# Search among crystals that contain chromium by entropy at 298 K

Sought is the one among 10 crystals that contain chromium whose entropy at 298 K equals 26.57 J/(K·mol of atoms) within 0.50 J/(K·mol of atoms). Each candidate is calculated in turn with PBEsol using VASP. For each candidate, earlier calculations provide the volume per atom:

| candidate | volume per atom (Å³) |
|---|---|
| CrSi2 (P6_222) | 11.588 |
| TiCrC2 (R-3m) | 8.939 |
| CrW3 (Fm-3m) | 14.679 |
| VCr3 (Fm-3m) | 11.491 |
| Cr3Si (Pm-3n) | 11.120 |
| CrW (CsCl type) | 13.441 |
| VCr (CsCl type) | 11.906 |
| Cr3Ga (Pm-3n) | 11.651 |
| CrB (I4_1/amd) | 8.126 |
| CrSi2 (P6_422) | 11.588 |

Among crystals that contain chromium, a larger volume per atom has mostly gone with a higher entropy at 298 K in earlier results, and the search uses this as a guide.

1. The search begins with Cr3Si, which gives 19.63 J/(K·mol of atoms).
2. Too low. Moving to a larger volume per atom, the next choice is CrW (13.441 Å³), which yields 27.42 J/(K·mol of atoms).
3. Since the result is too high, the next candidate has a smaller volume per atom. VCr, with 11.906 Å³, gives 23.38 J/(K·mol of atoms).

No untried candidate has a volume per atom between 11.906 Å³ and 13.441 Å³, which is where the results and the search rule place the wanted crystal. The search therefore stops here. Of the crystals computed, CrW came closest, with 27.42 J/(K·mol of atoms).